Using MACE-MPA-0 in MACE, we look for the biaxial strain in the (110) plane that brings the mean nearest-neighbour distance of GaCu6Pt (P4/mmm) to 2.5927 Å, allowing a tolerance of 0.0030 Å. It should be kept in mind that the calculations were restricted to -3, -2, -1 and 0 %.

The first run, at 0 %, gives 2.5997 Å. The current value is too high, and the physics offers a clear guide here: stretching a crystal usually moves its atoms apart. Following this, the search turns to -2 %, where the value is 2.5725 Å. Because the target falls between the results at -2 % and 0 %, the next choice is -1 %, lying in between, which returns 2.5865 Å. No available setting meets the target of 2.5927 Å within the tolerance. The results for the neighbouring settings -1 % and 0 % bracket it, but both miss. Of the two, -1 % comes closest, giving 2.5865 Å, and linear interpolation places the target at roughly -0.5 %.